### Screening films that contain indium for a target ionisation energy

We have 10 films that contain indium and want one with an ionisation energy of 5.4 eV, allowing 0.1 eV. Calculations with PBE in GPAW 26.7.0 are made for one candidate at a time.

The band gap of each candidate is known from earlier calculations and is listed below.

| candidate | crystal structure | film | band gap (eV) |
|---|---|---|---|
| GaIn4As5(100) | Imm2 | 8.6 Å | 0.85 |
| GaInS3(010) | Cm | 5.7 Å | 1.31 |
| Ga5InAs6(010) | Cm | 12.4 Å | 0.80 |
| InHO2(110) | Pmn2_1 | 13.6 Å | 1.39 |
| GaInBi2(11-20) | P3m1 | 7.0 Å | 0.36 |
| In2SbAs(11-20) | P3m1 | 9.0 Å | 0.89 |
| AlGaIn2As4(010) | Cm | 6.3 Å | 0.47 |
| AlInSbP(11-20) | R3m | 8.6 Å | 1.11 |
| InCuSe2(11-20) | R3m | 6.2 Å | 0.36 |
| InAgS2(11-20) | R-3m | 7.6 Å | 2.54 |

For films that contain indium, earlier results suggest that band gap and ionisation energy mostly rise together. A candidate with a larger band gap is therefore likely to have a higher ionisation energy, and we choose accordingly. We begin with AlInSbP(11-20), for which the calculation gives 5.1 eV. The result is below the target. We therefore try InHO2(110), with a larger band gap of 1.39 eV, and obtain 6.6 eV. Joining the last two results by a straight line, we expect the target at a band gap near 1.17 eV. The closest remaining candidate is GaInS3(010) (1.31 eV), which gives 6.0 eV. With three runs completed, the search has found nothing, and it is worth seeing why it stops. The rule guiding the search, applied to the results so far, calls for a band gap between 1.11 eV and 1.31 eV when aiming at 5.4 eV. No untried candidate falls between those values. The closest we came was 5.1 eV, for AlInSbP(11-20).